Which of 10 crystals of space group P4/mmm has a density of states near the Fermi level of 0.32 states/eV per atom, within 0.03 states/eV per atom? We answer this one candidate at a time. Each calculation uses PBE in CP2K 2026.2. The crystal structures were relaxed beforehand with PBEsol. For every candidate, the mean atomic mass is already known. It is listed below.

| candidate | mean atomic mass (u) |
|---|---|
| Fe5CoCuPt | 75 |
| TaNbC2 | 74 |
| Al4CuRh | 46 |
| CoRu7 | 96 |
| TaAl6W | 66 |
| Al3NiCu2 | 44 |
| MnGa2Fe | 63 |
| TaVCo2 | 87 |
| TiNbC2 | 41 |
| CoCuMo2 | 79 |

Among crystals of space group P4/mmm, a higher mean atomic mass mostly goes with a higher density of states near the Fermi level. Earlier results show this. We use it to pick the next candidate. The search begins with Fe5CoCuPt. It gives 0.75 states/eV per atom. The value is too high. We choose Al4CuRh, whose mean atomic mass is lower, at 46 u. It returns 0.45 states/eV per atom. Too high. The next candidate needs a lower mean atomic mass. We take TiNbC2, at 41 u. The result is 0.31 states/eV per atom. That is the crystal we wanted. The search took three runs.